Finding the share of Ti replaced by Zr that gives Ti4Al3Ga (Pmmm) a chosen volume per atom

For Ti4Al3Ga (Pmmm), the volume per atom should reach 19.176 Å³, within 0.200 Å³. The task is to find the share of Ti replaced by Zr at which this happens. Each run is an r2SCAN calculation in the unnamed plane-wave code. We were limited to runs at 0, 25, 50, 75 and 100 %.

The first run, at 50 %, gives 17.576 Å³. The result is below the target. With only one run, the direction is not yet known. A second run at 100 % gives 19.073 Å³. This is within the tolerance. The search is complete.